We want to find the biaxial strain in the (0001) plane at which Hf3Al3C5 (P6_3/mmc) has a mean nearest-neighbour distance of 2.1221 Å, give or take 0.0007 Å. To find it, we run PET-MAD-S 1.6 calculations in UPET. The available settings are limited to -0.5, 0, +0.5 and +1 %.

We start at 0 % and get 2.1271 Å.

Our current value is too high, and stretching a crystal usually moves its atoms apart. The search therefore moves to -0.5 %, which gives 2.1224 Å. This lies within the tolerance around the target of 2.1221 Å, and the search stops after two runs.